Calculations with SCAN+rVV10 in VASP are used to find the strain along [110] under uniaxial stress at which the density of AlN (rock salt) equals 4.207 g/cm³ within 0.004 g/cm³. Runs are restricted to -3, -2, -1 and 0 %, and the search is confined to these settings.

At 0 %, the first calculation gives 4.177 g/cm³.

It is known that stretching a crystal usually lowers its density. Because the current value is too low, the next run used -2 % and obtained 4.236 g/cm³.

The last two runs, joined by a straight line, point to about -1.0 %. At -1 %, the nearest available setting, the result is 4.206 g/cm³.

This is within the tolerance. The search is complete after three runs.